The aim is to find the biaxial strain in the (0001) plane at which AlGaSbAs (P3m1) has a volume per atom of 26.55 Å³, to within 0.03 Å³. Calculations use PBE in CP2K. The available runs cover -1.5, -1, -0.5 and 0 % and no other settings.

Starting from 0 %, the calculation returns 27.21 Å³. The value so far is too high. Since stretching a crystal usually gives it more volume, the next run moves to -0.5 %. It gives 26.99 Å³. The straight line through the last two results meets the target at roughly -1.50 %. Running at the nearest setting, -1.5 %, gives 26.55 Å³. With this, the target is met and the search is complete.